The aim here is to find the share of Y replaced by Ni at which YAl (CsCl type) has a mean nearest-neighbour distance of 2.466 Å, give or take 0.030 Å, using calculations with PET-OMAD-S in UPET. The calculations can only be run at a fixed set of settings, however: 0, 25, 50, 75 and 100 %.

We begin at 25 %, which yields 2.976 Å. Too high, then. Since one result says nothing about the direction of change, a further run follows at 50 %, producing 2.802 Å. On a straight line through the last two points, the target falls at about 98 %. The closest setting we can use is 100 %, and it yields 2.480 Å. Close enough to the target of 2.466 Å, that result ends the search.